A target Young's modulus sought within crystals of space group Pm

The aim is to identify, among 12 crystals of space group Pm, one whose Young's modulus equals 361.0 GPa within 8.0 GPa. Each candidate is calculated separately in UPET using PET-OMAD-S. For each candidate, the mean nearest-neighbour distance is available from earlier work and appears in the table below.

```
candidate     mean nearest-neighbour distance (Å)
Mg5Zn5AgAu                                  2.748
Al3InAs4                                    2.474
Al2In3AsP2N2                                2.191
TiPdPt2Si3Ge                                2.460
ZrSi2GeO8                                   1.837
PtIrSiGe                                    2.427
Cu2AgSn                                     2.663
HfTi2WSi4                                   2.496
Mo4SiGe7                                    2.564
TiRuW2O8                                    1.929
Sc2ZnSnN4                                   2.049
Mg5Zn5Au2                                   2.733
```

Among crystals of space group Pm, earlier results indicate that a larger mean nearest-neighbour distance mostly goes with a lower Young's modulus. The choice of candidates follows this trend. The search begins with TiPdPt2Si3Ge, for which the calculated Young's modulus is 143.8 GPa. Too low. The search turns to ZrSi2GeO8, whose mean nearest-neighbour distance of 1.837 Å is smaller, and finds 362.4 GPa. The result is within the tolerance, and the search ends with this crystal.